### Share of S replaced by Te as a route to a target volume per atom in WS2 (P6_3/mmc)

At which share of S replaced by Te does the volume per atom of WS2 (P6_3/mmc) reach 24.948 Å³, within 0.400 Å³? Calculations with rVV10 in VASP 6.6.1 answer this. Runs could be performed at 0, 37.5, 62.5, 75 and 100 % and at no other settings.

Starting at 100 %, the value obtained is 26.817 Å³. With the first run placed at the extreme end of the range and its result too high, the search could only move in one direction. 75 % was therefore tried next, giving 24.936 Å³. The result falls within the tolerance, which concluded the search.